The task is to find the biaxial strain in the (001) plane at which the in-plane stress of BaSrHf2O6 (P4/mmm) reaches -6.490 GPa, to within 0.600 GPa. Calculations with PBEsol in VASP are used to answer it. Runs are limited to -1.5, -0.75, +0.75 and +1.5 %, and no intermediate settings are available.

The initial run was made at +1.5 % and gave 5.635 GPa.

It is known that more stretching needs more tensile stress. As the present value is too high, the next run uses -0.75 %, which returns -3.199 GPa.

A straight line through the last two runs suggests -1.59 %. The nearest setting that can be used is -1.5 %, giving -6.671 GPa.

The result is within tolerance of the target of -6.490 GPa, and the search closes here.